Problem: which of the 10 crystals of three elements has a maximum zone-centre phonon frequency without LO shift of 236.68 cm⁻¹, to within 10.00 cm⁻¹? The maximum zone-centre phonon frequency without LO shift is calculated with PET-OMat-S in UPET 0.3.1, one candidate at a time.

Each candidate's mean atomic mass is already available and is listed here.

| candidate | structure | mean atomic mass (u) |
|---|---|---|
| LiGaO2 | R-3m | 27 |
| SrVAs2 | I4/mmm | 72 |
| AlGa7Sb8 | P-4m2 | 93 |
| Pd4Pt2Si3 | Amm2 | 100 |
| Sc4GaPt3 | R-3m | 104 |
| Sc4InN5 | I4/m | 36 |
| Mn2CoNi | P4/mmm | 57 |
| MgMnTe2 | P3m1 | 84 |
| Mn2FeNi | P4mm | 56 |
| Hg4As2S | P4/mmm | 141 |

Earlier results suggest that, for crystals of three elements, a higher mean atomic mass usually comes with a lower maximum zone-centre phonon frequency without LO shift, so we choose accordingly.

Candidate 1 is Sc4InN5, with a maximum zone-centre phonon frequency without LO shift of 537.40 cm⁻¹. Since the value exceeds the target, we choose a higher mean atomic mass: Sc4GaPt3 (104 u), which gives 236.11 cm⁻¹. This is the crystal we were looking for, so the search ends here.